To find the biaxial strain in the (100) plane at which Si2Ge3Pb (Cm) attains a volume per atom of 24.45 Å³, within 0.03 Å³, we performed a series of PBEsol calculations with the unnamed code. Since runs are possible only at 0, +0.75, +1.5 and +2.25 %, the answer is restricted to these values.

An initial calculation at 0 % yields 24.25 Å³. It is known that stretching a crystal usually gives it more volume. As the current result was too low, this pointed to +1.5 % as the next setting, and the run there gave 24.64 Å³. From a linear estimate through the previous two runs, the target should lie at about +0.77 %. The closest setting that can be used is +0.75 %, and it gives 24.45 Å³. The result is thus within the tolerance, and the search concluded after three runs in total.